### Reaching a target shortest interatomic distance in BeTe (zinc blende) by varying the uniaxial strain along z

The question: at which uniaxial strain along z does the shortest interatomic distance of BeTe (zinc blende) reach 2.429 Å, within 0.002 Å? Calculations with LDA in the unnamed code answer it. Runs are available only at -3, -2.5, 0, +1 and +3 %.

First run: at 0 %, the result is 2.405 Å. So far the value is too low. We know that stretching a crystal usually moves its atoms apart. The search therefore moves to +1 %. The result is 2.413 Å. Fitting a straight line to the last two runs gives about +3.00 %. So the next run is at +3 %. It gives 2.429 Å. That result is close enough to the target of 2.429 Å. The search stops here.